## Looking among crystals of four elements for one with a given maximum zone-centre phonon frequency without LO shift

The question is which of 12 crystals of four elements has a maximum zone-centre phonon frequency without LO shift of 256.73 cm⁻¹, within 20.00 cm⁻¹. The maximum zone-centre phonon frequency without LO shift is calculated for one candidate at a time with PBEsol in VASP 6.6.1.

For each candidate, the mean nearest-neighbour distance is known from previous calculations and is shown below.

| candidate | mean nearest-neighbour distance (Å) |
|---|---|
| Cd5Hg3SeS7 (P3m1) | 2.5397 |
| Mg2ZnCdSe4 (P4mm) | 2.6848 |
| BaSrZr2O6 (I-42m) | 2.2144 |
| NiRuSiGe (P4mm) | 2.4794 |
| AlGaCO (R3m) | 1.9297 |
| AlSnBrN2 (I-4m2) | 2.0310 |
| MgHgPb2As4 (I-4) | 2.6459 |
| Ba2CaWO6 (Fm-3m) | 2.1706 |
| HfZn2SiO6 (R3) | 1.8622 |
| Al2GaInO6 (R3) | 1.9217 |
| TaNbAsP (Imm2) | 2.5381 |
| Ba2BiAsO6 (Fm-3m) | 2.1277 |

For crystals of four elements, earlier results show that the maximum zone-centre phonon frequency without LO shift is mostly lower where the mean nearest-neighbour distance is larger, so the search follows that trend. First up is TaNbAsP, with a result of 382.85 cm⁻¹. The result is too high, so a crystal whose mean nearest-neighbour distance is larger comes next. That is MgHgPb2As4 (2.6459 Å), which gives 282.86 cm⁻¹. A linear estimate from the last two results points to a mean nearest-neighbour distance of roughly 2.6741 Å. The nearest remaining crystal is Mg2ZnCdSe4 (2.6848 Å), and its result is 244.65 cm⁻¹. That matches the target of 256.73 cm⁻¹, and the search ends after three runs.